# Screening films that contain aluminium for a given ionisation energy

This section searches 9 films that contain aluminium for an ionisation energy of 5.002 eV, with a tolerance of 0.040 eV. The ionisation energy of each candidate is computed in turn with CP2K at the PBE level. The calculations used crystal structures relaxed with PBEsol.

The table below lists the band gap of each candidate, taken from earlier calculations.

| candidate | crystal structure | film | band gap (eV) |
|---|---|---|---|
| La2ScAlO6(11-20) | R-3 | 11.1 Å | 3.747 |
| Al3Ga2P4N(010) | Cm | 3.7 Å | 2.357 |
| Al2BAs3(11-20) | P3m1 | 7.6 Å | 0.845 |
| AlGaIn3As5(010) | Cm | 4.2 Å | 1.641 |
| AlBP2(11-20) | P3m1 | 3.5 Å | 1.184 |
| AlAgS2(11-20) | P3m1 | 8.7 Å | 1.458 |
| Al2PN(11-20) | R3m | 10.3 Å | 0.786 |
| Al3Ga2Sb2As3(11-20) | R3m | 4.2 Å | 1.527 |
| Al4GaAs5(100) | I-4 | 13.5 Å | 0.584 |

For films that contain aluminium, earlier results indicate that the ionisation energy is mostly higher when the band gap is larger. This rule guided the next choice. The search begins with Al4GaAs5(100), which gives 4.932 eV. Since the value is too low, the next candidate should have a larger band gap. Al2PN(11-20) (0.786 eV) is chosen and gives 4.988 eV. The result matches the target of 5.002 eV, so this is the crystal sought. The search took two runs.